Using SOGGA in VASP, I compute the lattice parameter a of one candidate after another among 9 crystals of the NiAs type until one is at 4.103 Å to within 0.030 Å.

Known beforehand for all candidates: the mean atomic mass, as follows.

<table>
<tr><th>candidate</th><th>mean atomic mass (u)</th></tr>
<tr><td>PdTe</td><td>117.01</td></tr>
<tr><td>PdSn</td><td>112.56</td></tr>
<tr><td>PtSn</td><td>156.90</td></tr>
<tr><td>HfSe</td><td>128.73</td></tr>
<tr><td>ZrSe</td><td>85.10</td></tr>
<tr><td>IrPb</td><td>199.71</td></tr>
<tr><td>NiSe</td><td>68.83</td></tr>
<tr><td>CoSn</td><td>88.82</td></tr>
<tr><td>MnSe</td><td>66.95</td></tr>
</table>

Previous results for crystals of the NiAs type link a higher mean atomic mass with a larger lattice parameter a in most cases, and I choose the next candidate with that in mind.

For CoSn, the first candidate, the result is 3.824 Å. To bring the value up I chose HfSe, whose mean atomic mass of 128.73 u is higher. Its result is 3.393 Å. The rule of thumb fails for HfSe: the result moved away from the target. There is more to it than the mean atomic mass. To bring the value up I chose IrPb, whose mean atomic mass of 199.71 u is higher. Its result is 4.114 Å. Close enough to 4.103 Å. This is the one.